### Selection of a crystal with a given ionisation energy from films with (110) faces

The question is which of 10 films with (110) faces has an ionisation energy equal to 4.299 eV to within 0.070 eV. Candidates are calculated one after another with PBE, using GPAW 26.7.0 with local orbitals. The crystal structures were relaxed beforehand with PBEsol. Earlier calculations give the following values of band gap for the candidates.

```
candidate       crystal structure                    film  band gap (eV)
InCuSe2(110)                I-42d                  10.2 Å           0.60
Ta2O5(110)                   Cmmm                  11.1 Å           2.20
CdSnAs2(110)                I-42d                   6.5 Å           0.30
GaCuSe2(110)                I-42d                  17.7 Å           0.74
TiO2(110)                I4_1/amd                  10.7 Å           2.33
TiS2(110)                   I-42d                   7.6 Å           1.13
NaBr(110)               rock salt                  16.7 Å           3.63
ScAlIn2N4(110)                  –  9 Å, Al at the surface           0.21
ZnSe(110)             zinc blende                  11.9 Å           1.83
CuInS2(110)                 I-42d                   3.9 Å           1.48
```

Earlier results for films with (110) faces show that those with a larger band gap mostly have a higher ionisation energy. This guides the choice of candidates.

For GaCuSe2(110), the first crystal calculated, the ionisation energy comes out as 4.784 eV.

The value is too high. ScAlIn2N4(110), with its smaller band gap of 0.21 eV, is calculated next and yields 4.313 eV.

This is the crystal that was looked for. No further candidates are examined.